Dependence of the mean nearest-neighbour distance of LuSiO (R-3m) on shear strain between [11-20] and [1-100], with a search for a set value

The aim is to find the shear strain between [11-20] and [1-100] that brings the mean nearest-neighbour distance of LuSiO (R-3m) to 2.2551 Å within 0.0005 Å, using r2SCAN calculations performed in the unnamed plane-wave code. The available runs are restricted to the settings 0, +1.12, +2.25 and +3.38 %.

The first run, at 0 %, gives 2.2615 Å.
Because the initial run was made at the extreme setting and its value was too high, the search could continue in one direction only. At +2.25 % the value is 2.2549 Å.
The result agrees with the target of 2.2551 Å within the tolerance, so no further run is needed.
From interpolation between the runs, exactly 2.2551 Å corresponds to a setting of about +2.18 %.